## The biaxial strain in the (11-20) plane at which AlGaInN3 (P3m1) has the wanted density

I looked for the biaxial strain in the (11-20) plane at which the density of AlGaInN3 (P3m1) hits 6.828 g/cm³ (tolerance 0.010 g/cm³), using PBE in VASP. Runs are only available at -1.5, -0.75, 0, +0.75 and +1.5 %.

A first run at 0 % gives 6.752 g/cm³.

The value is too low, and since stretching a crystal usually lowers its density, the next run uses -1.5 %. It gives 6.901 g/cm³.

Drawing a straight line through the last two results gives about -0.77 %. At -0.75 %, the closest setting, the result is 6.827 g/cm³.

-0.75 % does it, with 6.827 g/cm³ against the target of 6.828 g/cm³. Total: three runs.